This search looks among 9 crystals that contain tantalum for one with a band gap of 2.1 eV, within 0.1 eV. Candidates are calculated one by one with AM05 in Elk. Before these calculations, the structures had been relaxed with PBEsol. The candidates and their known mean atomic masses are listed below.

| candidate | structure | mean atomic mass (u) |
|---|---|---|
| K2TaBiO6 | Fm-3m | 56.4 |
| LiTaO3 | cubic perovskite | 47.2 |
| TiTaAlC | P-3m1 | 67.0 |
| LaTaO4 | P-4m2 | 64.0 |
| HfTaAlC | P-3m1 | 99.6 |
| YTaO4 | P-4m2 | 55.6 |
| NaTaO3 | cubic perovskite | 50.4 |
| KTaO3 | cubic perovskite | 53.6 |
| TaRu | CsCl type | 141.0 |

Earlier results for crystals that contain tantalum show a trend. Those with a higher mean atomic mass mostly have a smaller band gap. We use this to guide the choice.

First, NaTaO3 is calculated. The result is 2.3 eV. Since the value is too high, we move to a higher mean atomic mass. The candidate is YTaO4 (55.6 u), which gives 2.4 eV. This goes against the rule of thumb. YTaO4 moved the result away from the target, so other factors besides the mean atomic mass matter. The search continues. Since the value is too high, we move to a higher mean atomic mass. The candidate is LaTaO4 (64.0 u), which gives 2.0 eV. This crystal is the one we looked for. The search ends here.